Calculations with HSE06@PBE in GPAW 26.7.0 are used to find the biaxial strain in the (001) plane at which HfSnO4 (Cmmm) has a minimum direct gap of 3.89 eV, to within 0.01 eV. The crystal structures had been relaxed beforehand with PBEsol. No settings other than 0, +1, +2 and +3 % were considered in the runs.

A first run at 0 % gives 4.18 eV. Since the value at the extreme setting was already too high, the search is limited to the settings on one side. +2 % is tried next and gives 3.99 eV. A linear estimate from the last two runs places the target at about +3.1 %, so the nearest available setting, +3 %, is used. It gives 3.89 eV. The target of 3.89 eV is met within the tolerance, and the search is stopped.

For reference, the runs are collected below in chronological order.

| strain (%) | minimum direct gap (eV) |
|---|---|
| 0 | 4.18 |
| 2 | 3.99 |
| 3 | 3.89 |